Screening of films with (101) faces that contain nickel for a target work function

This section searches 9 films with (101) faces that contain nickel for a work function of 4.14 eV, within 0.02 eV. Calculations are done individually with the unnamed code, using r2SCAN.

Values of mean nearest-neighbour distance for each candidate, from earlier calculations, are listed below.

| candidate | crystal structure | film | mean nearest-neighbour distance (Å) |
|---|---|---|---|
| Al4Ni5Cu(101) | P4/mmm | 11.3 Å | 2.42 |
| Ni4Mo(101) | I4/m | 8.9 Å | 2.43 |
| NiIrSn4(101) | P4/mmm | 7.2 Å | 2.68 |
| NiPdSn4(101) | P4/mmm | 14.6 Å | 2.69 |
| Nb2Ni(101) | I4/mcm | 11.4 Å | 2.53 |
| Zr2Ni(101) | I4/mcm | 10.0 Å | 2.62 |
| TlNi2S2(101) | I4/mmm | 3.6 Å | 2.32 |
| Ta10Ni2Si3(101) | – | 10 Å, Ni at the surface | 2.55 |
| NiRuSi4(101) | P4/mmm | 12.7 Å | 2.31 |

Earlier results show that work functions of films with (101) faces that contain nickel mostly fall as their mean nearest-neighbour distances rise. The choice of candidates follows this.

First run: NiRuSi4(101), with a work function of 5.13 eV. Since the value is above the target, Zr2Ni(101) is chosen next for its larger mean nearest-neighbour distance of 2.62 Å. It yields 3.52 eV. From a straight line through the two most recent results, the target lies at a mean nearest-neighbour distance of about 2.50 Å. The next run is therefore Nb2Ni(101) (mean nearest-neighbour distance 2.53 Å), giving 4.14 eV. The crystal therefore matches the target, and no further candidates are needed.